Calculations with PBE+D3(BJ) in Quantum ESPRESSO 7.5 were used to find the share of Al replaced by Ga that brings the density of AlBPN (P-6m2) to 3.20 g/cm³ within 0.05 g/cm³. Within this data set, the setting takes the values 0, 33.3, 66.7 and 100 % only.

A first run was made at 100 %. It gives 3.51 g/cm³. A value that is too high at the very end of the range leaves only the settings on one side to be tried, and the search accordingly moved to 33.3 %, where the result was 2.81 g/cm³.

Drawing a straight line through the last two points places the target at about 70 %. The run at 66.7 %, the nearest available setting, gives 3.17 g/cm³. The deviation from the target of 3.20 g/cm³ is within the tolerance, and the search ends after three runs.

All runs are summarized in the table below, in the sequence in which they were carried out.

| share replaced (%) | density (g/cm³) |
|---|---|
| 100 | 3.51 |
| 33.3 | 2.81 |
| 66.7 | 3.17 |